**On the choice of pressure that gives SiCO4 (Cmmm) a desired density**

The question here is at which pressure the density of SiCO4 (Cmmm) reaches 4.046 g/cm³, within 0.020 g/cm³, and calculations with PBE+D3(BJ) in ABINIT 10.8.3 are used to answer it. Only the settings 0, 2, 4 and 8 GPa are open to calculation, which means that the value in question has to be located within this fixed set.

The first run, at 0 GPa, gives 3.705 g/cm³. It is known that pressure raises the density. With the current value too low, this fixes the side on which the search must continue, and the run with 2 GPa returned 3.817 g/cm³. A linear estimate from the last two results places the target at about 6.1 GPa, so the next run is made at 8 GPa, the closest setting available, and gives 4.055 g/cm³. This lies within the tolerance, and the search ends here.